Among 9 films that contain selenium, a crystal is sought whose surface energy lies within 0.010 J/m² of 0.360 J/m². The surface energy is obtained candidate by candidate from PET-MAD-S 1.6 calculations in UPET 0.3.1. Earlier calculations provide the mean nearest-neighbour distance for every candidate, as set out in the following table.

\begin{tabular}{lrrr}
\hline
candidate & crystal structure & film & mean nearest-neighbour distance (Å) \\
\hline
Hg2TeSe(11-20) & P3m1 & 6.7 Å & 2.67 \\
MgZnSeS(11-20) & P3m1 & 6.0 Å & 2.36 \\
Cd5SeS4(100) & Imm2 & 4.2 Å & 2.47 \\
TlBiTeSe(11-20) & R3m & 4.4 Å & 2.84 \\
GeSn4Te4Se(11-20) & R3m & 8.7 Å & 2.86 \\
MgZn3SeS3(010) & Cm & 5.8 Å & 2.31 \\
Zn2TeSe(11-20) & R3m & 4.2 Å & 2.43 \\
InCuSeS(11-20) & P3m1 & 6.0 Å & 2.38 \\
Pb4TeSe2S(001) & C2/m & 21.3 Å & 2.91 \\
\hline
\end{tabular}

Within films that contain selenium, earlier results suggest that the surface energy is mostly lower where the mean nearest-neighbour distance is larger. The candidates are chosen with this in mind. The search started from MgZn3SeS3(010), for which the calculated surface energy is 0.513 J/m². The last result is too high, so a crystal with a larger mean nearest-neighbour distance was taken next: Cd5SeS4(100), with a mean nearest-neighbour distance of 2.47 Å. It gave 0.364 J/m². The result matches the target of 0.360 J/m², so this is the crystal that was looked for.